### Identifying a crystal with a set width of the top valence band among crystals with the zinc-blende structure

The aim is a width of the top valence band of 3.3 eV (within 0.1 eV) among 13 crystals with the zinc-blende structure. r2SCAN calculations in the unnamed plane-wave code treat one candidate at a time. The table below lists the shortest interatomic distance of each candidate, known from earlier calculations.

```json
[
  {"candidate": "AlAs", "shortest distance (Å)": 2.46},
  {"candidate": "BiB", "shortest distance (Å)": 2.38},
  {"candidate": "BeS", "shortest distance (Å)": 2.11},
  {"candidate": "CdS", "shortest distance (Å)": 2.54},
  {"candidate": "BP", "shortest distance (Å)": 1.96},
  {"candidate": "SiC", "shortest distance (Å)": 1.89},
  {"candidate": "NaCl", "shortest distance (Å)": 2.67},
  {"candidate": "CuI", "shortest distance (Å)": 2.61},
  {"candidate": "BeTe", "shortest distance (Å)": 2.45},
  {"candidate": "ZnS", "shortest distance (Å)": 2.33},
  {"candidate": "AlP", "shortest distance (Å)": 2.37},
  {"candidate": "GaP", "shortest distance (Å)": 2.36},
  {"candidate": "GaN", "shortest distance (Å)": 1.95}
]
```

Guided by earlier results for crystals with the zinc-blende structure, in which a larger shortest interatomic distance mostly accompanies a smaller width of the top valence band, the search picks candidates accordingly.

First in line is BiB, with a width of the top valence band of 4.4 eV.

Next is CuI, whose shortest interatomic distance of 2.61 Å is larger. Its result is 1.6 eV.

Following a straight line through the last two results points to a shortest interatomic distance of roughly 2.47 Å. The nearest candidate, AlAs with 2.46 Å, gives 2.9 eV.

Since the value is too low, BeTe is tried next, having a smaller shortest interatomic distance of 2.45 Å. It yields 3.2 eV.

This crystal is the one sought, and the search ends after four runs.